Finding the strain along [001] under uniaxial stress that gives RuOsAs4 (P2/m) the wanted transverse strain

For RuOsAs4 (P2/m), I look for the strain along [001] under uniaxial stress that brings the transverse strain to -0.270 %, with a tolerance of 0.030 %. Each run is a PET-MAD-S 1.6 calculation in UPET. The settings at which I am able to carry out runs are -1.5, -0.75, +0.75 and +1.5 %.

A run at +0.75 % comes first, and it yields -0.137 %. My result is too high at this point. Since a crystal that is stretched in one direction usually shrinks across it, the next setting should be +1.5 %. It gives -0.264 %. This result lies within the tolerance of the target value, so no further run is needed.